## Screening crystals that contain silicon for a target transverse speed of sound

Goal: a transverse speed of sound of 4.554 km/s, within 0.100 km/s, among 10 crystals that contain silicon. One candidate per run, calculated with SevenNet-0 in SevenNet. Candidates and their known mean atomic mass:

| candidate | structure | mean atomic mass (u) |
|---|---|---|
| Hf3Si3N8 | C2 | 52.27 |
| CdCu2SiO4 | Pmn2_1 | 41.45 |
| Si2GeO6 | Cm | 24.98 |
| Si5Ge3Sn2 | Cm | 59.57 |
| Mo2SiC | Pmn2_1 | 58.00 |
| SiCO4 | P2_1 | 17.35 |
| NbSiC2 | P3m1 | 36.25 |
| Ti2SiSnO8 | Pmmm | 30.88 |
| Ni2SiGe | Pmn2_1 | 54.53 |
| TiSiO4 | Fmmm | 23.32 |

In earlier results on crystals that contain silicon, mean atomic masses and transverse speeds of sound mostly move in opposite directions, a higher mean atomic mass going with a lower transverse speed of sound. The search relies on this.

Si5Ge3Sn2 comes first and gives 2.259 km/s. Too low. A candidate with a lower mean atomic mass is next, Si2GeO6 (24.98 u), which gives 5.035 km/s. Linear estimate: mean atomic mass of about 30.97 u. Nearest remaining candidate: Ti2SiSnO8 (30.88 u), giving 4.517 km/s. Ti2SiSnO8 gives 4.517 km/s, which meets the target of 4.554 km/s. The search took three runs.